The aim of this search is to identify, among 9 crystals that contain cobalt, one whose maximum zone-centre phonon frequency without LO shift equals 233.46 cm⁻¹ to within 10.00 cm⁻¹. Each candidate was calculated individually with SIESTA at the vdW-DF-cx level. The mean atomic mass of each candidate is already known and is listed below.

```
candidate  structure  mean atomic mass (u)
TiCo       CsCl type                    53
MgCoO2          P3m1                    29
CoAuSn8         C222                   121
CoNiSn8         C222                   107
CoCl2      CdI2 type                    43
LiCoO2          R-3m                    24
CoRu       CsCl type                    80
CoSi2       fluorite                    38
CoN2       CdI2 type                    29
```

Earlier results for crystals that contain cobalt show that those with a higher mean atomic mass mostly have a lower maximum zone-centre phonon frequency without LO shift, and this trend was used to guide the choice of candidates.

We began with CoN2, obtaining a maximum zone-centre phonon frequency without LO shift of 546.74 cm⁻¹. Since the result is too high, a candidate with a higher mean atomic mass was selected, namely CoRu (80 u), which gives 211.02 cm⁻¹. The result is under the target, so we moved to TiCo, a crystal with a lower mean atomic mass (53 u). Its value is 240.08 cm⁻¹. Its value matches the target of 233.46 cm⁻¹ within the tolerance, so this is the crystal being looked for.